The task is to find the thickness of a film with (100) faces at which the minimum direct gap of Al2O3 (C2/m) reaches 4.548 eV, within 0.006 eV. We answer this with PBE calculations in VASP. Structure relaxation was done beforehand, using PBEsol. The settings we are able to run are 5.7, 11.5, 17.2 and 22.9 Å, and no others.

Our starting point is 11.5 Å, with a result of 4.489 eV.

That is too low. One run does not tell us which way to go, so we make a second run at 22.9 Å, which gives 4.550 eV. This is within the tolerance of the target, so the search stops here.